**Setting the density of Zr3ZnCu2 (Fd-3m) by adjusting the pressure**

This page records a search for the pressure at which the density of Zr3ZnCu2 (Fd-3m) comes to 7.56 g/cm³, with a tolerance of 0.04 g/cm³. All runs use PET-MAD-S 1.6 in UPET 0.3.1. Any answer must be taken from the settings that can actually be run, which are 0, 3, 6 and 9 GPa.

We start at 9 GPa, which gives 8.00 g/cm³. So far the result is too high, and we know that pressure raises the density. That points to 6 GPa as the next setting. It gives 7.82 g/cm³.

A linear estimate from the last two runs gives about 1.7 GPa. The nearest setting we can use is 3 GPa, and it yields 7.63 g/cm³. The last step went the right way but not far enough, so the next run is at 0 GPa, further on. It gives 7.43 g/cm³. Between the neighbouring settings 0 GPa and 3 GPa the result crosses 7.56 g/cm³, but neither run is within the tolerance, so no available setting will do. The closest result is 7.63 g/cm³, from 3 GPa. A linear estimate places the target at about 1.9 GPa.